The biaxial strain in the (100) plane at which the mean nearest-neighbour distance of HfPtSe4 (P2/m) reaches 2.5840 Å, within 0.0009 Å, is sought here by calculations with PET-OMat-S+D3(BJ) in UPET. The settings considered here are restricted to -3, -1.5, 0, +1.5 and +3 %.

A first calculation at 0 % gives 2.5728 Å. It is known that stretching a crystal usually moves its atoms apart. With the current value too low, the calculation was therefore repeated at +3 %, which yielded 2.5844 Å.

The target is thus reached within the tolerance, and the search was completed after two runs. An exact value of 2.5840 Å would correspond, by interpolation between the runs, to roughly +2.90 %.